### Finding the pressure that gives Zr2HfTiO8 (P-4m2) the wanted lattice parameter a

Goal: find the pressure at which Zr2HfTiO8 (P-4m2) has a lattice parameter a of 3.5254 Å, give or take 0.0030 Å. Method: PBE in VASP. Calculations were possible at 0, 4, 8 and 16 GPa, and at no other settings.

First run at 0 GPa: 3.5637 Å. The value so far is too high. Since pressure usually shortens the lattice parameters, the next run goes to 4 GPa, which gives 3.5442 Å. A linear estimate gives about 7.9 GPa. The closest available setting is 8 GPa, with 3.5263 Å. This one is inside the tolerance, and the search ends with three runs.